The task is to find the pressure at which the lattice parameter c of Zn2SeS (R3m) reaches 18.975 Å, within 0.010 Å. We answer this with PBEsol calculations in VASP. The settings we are able to run are 0, 1, 2 and 3 GPa, and no others.

The first setting is 0 GPa, which gives 19.065 Å. A value that is too high has to be corrected, and because pressure usually shortens the lattice parameters, the correction means going to 2 GPa. That run gives 18.899 Å.

Fitting a straight line to the last two points gives about 1.1 GPa. The closest setting we can use is 1 GPa, with a result of 18.979 Å. The result lies within the tolerance, which completes the search.